The task is to find the pressure giving MgAlInO4 (R3m) a mean nearest-neighbour distance of 1.9367 Å, to within 0.0010 Å. Runs are done with SevenNet-l3i5 in SevenNet. Only the settings 0, 1.5, 3, 4.5 and 6 GPa are available for runs.

At 1.5 GPa, the first run gives 1.9543 Å. The value so far is too high. Since pressure usually brings the atoms closer together, the next run used 4.5 GPa, which gave 1.9424 Å. A linear estimate from the last two runs puts the target near 5.9 GPa. We run at 6 GPa, the closest available setting, and get 1.9367 Å. This is close enough to the target, and the search ends after three runs.